Searching crystals of three elements for a target minimum direct gap

For 14 crystals of three elements, PBE0@PBE calculations in GPAW 26.7.0 determine the minimum direct gap one crystal at a time until one matches 3.5 eV within 0.1 eV. All structures use geometries that r2SCAN+D3(BJ) relaxed beforehand. The mean atomic mass is available in advance for every candidate and appears in the table below.

```
candidate	mean atomic mass (u)
In2SeS (P-6m2)	85.17
Pd3P2S8 (P-3m1)	49.05
Sn3Se5S (P31m)	87.01
TeH2O4 (P2_12_12_1)	27.66
SbAsI6 (R3)	119.76
ZnSn2O3 (Cmm2)	58.47
GeSn3S8 (P2/m)	57.10
Hg2SO4 (P2/c)	71.03
H2SeO3 (P1)	21.50
BiClO (P4/nmm)	86.81
GaInS2 (P6_3mc)	62.17
Hf2Se3S (Pm)	104.33
SnPbI6 (R3)	135.91
MoTe4Br (P-1)	114.38
```

For crystals of three elements, earlier results link a higher mean atomic mass to a smaller minimum direct gap in most cases, and the choice of the next candidate follows this trend.

We start with GeSn3S8, whose minimum direct gap comes out as 2.6 eV. The result falls short of the target. We pick Pd3P2S8, with a lower mean atomic mass of 49.05 u, and obtain 3.5 eV. This crystal reaches the target of 3.5 eV within the tolerance, and the search stops.